Using PBEsol in VASP, we look for the thickness of a film with (11-20) faces at which the work function of TaNbP2 (P-6m2) equals 4.445 eV to within 0.020 eV. Keep in mind that calculations are available only at 4.9, 6.6, 8.2 and 9.9 Å, so the answer has to be one of these settings.

At 6.6 Å, the first calculation yields 4.190 eV.

Too low. To learn which direction helps, we make a second run at 4.9 Å and obtain 4.454 eV.

The target is met within the tolerance, and the search is complete.